# Finding the share of In replaced by Al that gives AgInTe2 (I-42d) a target lattice parameter b

The aim of this search is to find the share of In replaced by Al at which the lattice parameter b of AgInTe2 (I-42d) reaches 9.31 Å, within 0.01 Å. Each run is a PET-OMat-S calculation in UPET 0.3.1. The set of settings for which runs can be carried out is fixed to 0, 25, 50, 75 and 100 %.

The first run, at 25 %, gives 9.25 Å. That is lower than needed. To find out which way to go, a second run is made at 50 %, with the result 9.19 Å. The change went the wrong way. Moving to the other side, to 0 %, gives 9.31 Å. This value matches 9.31 Å within the tolerance, which ends the search.